Question: at which share of Ga replaced by Al does the density of Ga3InO6 (R3) reach 4.94 g/cm³, within 0.08 g/cm³? The answer is obtained from MACE-MPA-0 calculations in MACE. Calculations are available only at 0, 33.3, 66.7 and 100 %.

The search begins at 66.7 % with a result of 5.57 g/cm³. This is too high. The direction of the dependence is not yet known, so a second run is made at 0 %. It gives 6.50 g/cm³.

The value moved away from the target. A run at 100 %, on the opposite side, gives 4.99 g/cm³. This satisfies the tolerance for the target value 4.94 g/cm³, and the search ends after three runs.

Complete list of runs, in order of execution:

| share replaced (%) | density (g/cm³) |
|---|---|
| 66.7 | 5.57 |
| 0 | 6.50 |
| 100 | 4.99 |